### Control of the biaxial strain in the (111) plane to set the minimum direct gap of SiSn (zinc blende)

Objective: the biaxial strain in the (111) plane at which SiSn (zinc blende) has a minimum direct gap of 1.099 eV, to within 0.020 eV. Method: HSE06 as implemented in VASP. Calculations are available only at the following settings: -0.75, 0, +0.75 and +1.5 %.

At 0 %, the initial calculation yields 1.444 eV.

Since the value is too high and its dependence on the setting is unknown, a second point at +1.5 % is calculated: 1.100 eV. This lies within the tolerance, and the search ends.